# SnS2 (R-3m): setting the mean nearest-neighbour distance by share of S replaced by Se

Target: a mean nearest-neighbour distance of 2.5663 Å ± 0.0070 Å for SnS2 (R-3m), by adjusting the share of S replaced by Se. Calculations: r2SCAN+D3(BJ), VASP 6.6.1. Runs are restricted to 0, 33.3, 66.7, 91.7 and 100 %, and no other settings can be requested.

The search begins at 100 %, with a result of 2.7120 Å. 91.7 % is tried next and gives 2.6905 Å. It was the only direction left, because the first run used an extreme setting and its value was too high. A straight line through the last two runs reaches the target at about 43.8 %. The nearest available setting is 33.3 %, which gives 2.6016 Å. A straight line through the two latest runs hits the target near 10.1 %, so the next run is at 0 %. It gives 2.5681 Å. That is close enough to the target of 2.5663 Å, and no further runs are needed.